**A screen of crystals that contain silicon by effective hole mass**

Which of 12 crystals that contain silicon reaches an effective hole mass of 0.77 mₑ, to within 0.09 mₑ? Candidates are calculated in turn with r2SCAN in VASP 6.6.1. Before these calculations, the geometries were relaxed with PBEsol.

For each candidate, the minimum direct gap is known from earlier calculations and appears in the following table.

```
candidate  structure  minimum direct gap (eV)
ZnSiN2          P3m1                      1.1
Si4Ge5Sn          Cm                      0.8
Si2GeSnO8       Cmm2                      3.2
SnSiO4      I4_1/amd                      3.1
TiSiSn2O8       Cmm2                      2.5
Si3SnO8         P3m1                      3.8
ZrSiO4      I4_1/amd                      5.5
Si5Sn           Imm2                      0.8
ZnSiO3          R-3c                      3.4
Si3Ge7           R3m                      0.9
SiGe2SnO8       P3m1                      3.5
Si4PbC5          I-4                      2.8
```

Within crystals that contain silicon, those with a larger minimum direct gap have mostly shown a larger effective hole mass in earlier results, and the selection follows this rule.

First, ZrSiO4 is calculated, giving an effective hole mass of 2.39 mₑ. With the result above the target, the search moves to a smaller minimum direct gap and takes SnSiO4 (3.1 eV), which gives 2.51 mₑ. Contrary to the rule of thumb, SnSiO4 takes the value further from the target, which shows that the minimum direct gap alone does not decide it. The search goes on. Since the result exceeds the target, the next choice is Si4Ge5Sn, whose minimum direct gap of 0.8 eV is smaller. It yields 0.14 mₑ. Joining the last two points by a straight line gives about 1.4 eV as the minimum direct gap for the target. Among those left, ZnSiN2 at 1.1 eV is nearest, with a result of 0.73 mₑ. With this result the crystal sought is found, and no further candidates are examined.